## A wanted formation energy among crystals of space group P4/mmm

Question: which of 13 crystals of space group P4/mmm reaches a formation energy of -2.525 eV/atom, within 0.100 eV/atom? Candidates are taken one by one and calculated with SevenNet-0 in SevenNet. The table below collects the mean nearest-neighbour distance for every candidate, as found in earlier calculations.

| candidate | mean nearest-neighbour distance (Å) |
|---|---|
| Zr2SN | 2.45 |
| BaNb2PbO6 | 2.23 |
| CsNdTi2O6 | 2.14 |
| NiMo | 2.58 |
| BaSr2Sn3O9 | 2.23 |
| Mg6HgSn | 3.11 |
| TaCo2Ag | 2.65 |
| Mn2FeCo9 | 2.46 |
| KHf2InO6 | 2.21 |
| Al2CuPtRu2 | 2.59 |
| Sc2PBr | 2.91 |
| CsYTi2O6 | 2.12 |
| BaSr2Nb3O9 | 2.22 |

The choice is guided by a trend seen earlier for crystals of space group P4/mmm. Those with a larger mean nearest-neighbour distance mostly show a higher formation energy. We start with BaSr2Sn3O9. Its formation energy comes out as -2.221 eV/atom. That is above the target, so the next candidate has a smaller mean nearest-neighbour distance: CsYTi2O6, at 2.12 Å. It gives -2.886 eV/atom. A straight line through the last two results puts the target at a mean nearest-neighbour distance of about 2.18 Å. Of the crystals left, KHf2InO6 comes nearest, at 2.21 Å, and gives -2.542 eV/atom. Since this lies within the tolerance, the search ends with this crystal.